At which pressure does the lattice parameter c of Si3Ge4Sn (Amm2) come to 11.4159 Å, within 0.0100 Å? We settle this by calculations with GFN1-xTB in tblite. Calculations are available only at the following settings: 0, 1, 2, 3 and 4 GPa.

At 0 GPa, the first run gives 11.5185 Å. The value so far is too high. Since pressure usually shortens the lattice parameters, the next setting to try is 1 GPa, which gives 11.4653 Å.

From a linear estimate based on the last two runs, the target should be reached near 1.9 GPa. The closest setting we can use is 2 GPa, and it yields 11.4157 Å. The result lies within the tolerance of the target value, so no further runs are needed.